**Searching films with (100) faces that contain oxygen for a chosen ionisation energy**

Which of 10 films with (100) faces that contain oxygen has an ionisation energy of 6.91 eV, within 0.05 eV? We calculate the ionisation energy with WC in SIESTA, one candidate at a time. The structures used here come from an earlier relaxation with PBE, not with the method of the present calculations.

The table below collects the band gap of the candidates, taken from earlier calculations.

```
candidate       crystal structure    film  band gap (eV)
ZrO2(100)                P4_2/nmc   3.6 Å          3.559
Al2O3(100)                   C2/m  17.4 Å          4.171
VPO4(100)                     I-4   5.2 Å          0.669
LaNbSi2O8(100)              I-4m2  10.4 Å          2.315
LaClO(100)                 P4/nmm   4.1 Å          4.690
SiGeO4(100)                  Cmmm  12.3 Å          2.394
HfO2(100)                P4_2/nmc   3.6 Å          3.813
Sr2TiSnO6(100)               I4/m  11.3 Å          2.594
LaAlO3(100)                I4/mcm   8.1 Å          3.751
VMnO4(100)                 Pmn2_1   5.7 Å          0.423
```

Among films with (100) faces that contain oxygen, earlier results suggest that the ionisation energy is mostly higher when the band gap is larger. The search makes use of this trend.

The search starts with Sr2TiSnO6(100), which gives 6.06 eV.

Too low. The next choice is HfO2(100), with a larger band gap of 3.813 eV, and it yields 6.10 eV.

Since the result is below the target, we look for a larger band gap. LaClO(100), at 4.690 eV, gives 7.00 eV.

Drawing a straight line through the previous two points, the target should be near a band gap of 4.602 eV. The nearest remaining candidate is Al2O3(100), at 4.171 eV, which gives 6.96 eV.

This crystal is the one we were looking for, so the search ends after four runs.